## Share of Br replaced by I and the mean nearest-neighbour distance of K4Br3Cl (Im-3m)

For K4Br3Cl (Im-3m), the share of Br replaced by I is varied until the mean nearest-neighbour distance reaches 3.4892 Å, within 0.0100 Å. Each value comes from PBEsol in the unnamed code. Runs are restricted to 0, 33.3, 66.7 and 100 %, and no other settings can be requested.

The search begins at 66.7 %, with a result of 3.5173 Å. Too high, but one run alone gives no direction. A second run at 33.3 % gives 3.4474 Å. The closest result is 3.5173 Å for 66.7 %, which is still outside the tolerance. Its neighbour setting gives a result on the other side of 3.4892 Å, so the target lies between 33.3 % and 66.7 %. A straight line through both results crosses the target at about 53 %.